The task: find the share of Sn replaced by V at which SnSe2 (CdI2 type) has a net spin moment per atom of 0.35 μB, to within 0.01 μB. We compute with r2SCAN+D3(BJ) in VASP 6.6.1. The set of possible settings consists of 25, 50, 75 and 100 % and nothing in between.

A first run at 50 % returns 0.19 μB. This falls short of the target, and one point cannot tell the direction. A second run at 25 % gives 0.12 μB.

That moves away from the target, so the next run is at 100 %, in the opposite direction, and yields 0.35 μB. That is close enough to the target 0.35 μB, and the search ends. It takes three runs in total.